For MgSiN2 (I-42d), we look for the thickness of a film with (110) faces that gives a minimum direct gap of 4.24 eV within 0.03 eV, using HSE06@PBE calculations in GPAW. We first relax all structures with PBEsol and then run the calculations on them. We restrict the calculations to the settings 4.9, 8.1, 11.4 and 14.7 Å, since the setup admits no others.

We begin with a run at 8.1 Å. It gives 3.99 eV.

Too low. A single run gives no direction, so we add a run at 14.7 Å, which yields 4.25 eV. This lies within the tolerance, and the search ends after two runs.